The task is to find, among 12 single layers, one whose electron affinity equals 4.9 eV within 0.1 eV. Each candidate is calculated in turn with GPAW at the rSCAN level. Prior to these calculations, all structures were relaxed using PBE+D3(BJ).

In the following table, the band gap known from earlier calculations is shown for each candidate.

| candidate | band gap (eV) |
|---|---|
| BeCl2 | 6.5 |
| PtSnSe4 | 1.0 |
| VS2 | 0.5 |
| CdCl2 | 4.6 |
| HfSnS4 | 0.6 |
| Cu2WSe2S2 | 1.6 |
| MoS2 | 1.9 |
| LiCuBr2 | 2.8 |
| ZrSnS4 | 0.6 |
| YIO | 3.9 |
| NiBr2 | 1.8 |
| PtS2 | 2.0 |

In earlier results for single layers, the band gap and the electron affinity mostly change in opposite directions: a larger band gap is accompanied by a smaller electron affinity. The choice of candidates follows this trend.

The first candidate is ZrSnS4, and its electron affinity comes out as 6.3 eV. As the value lies above the target, PtS2 is selected, having a larger band gap of 2.0 eV. It gives 4.7 eV. A straight line through the last two results puts the target at a band gap of about 1.8 eV. Of the remaining candidates, NiBr2 comes nearest (1.8 eV) and gives 4.9 eV. The search is ended here, since this crystal is the one sought. It was found after three runs.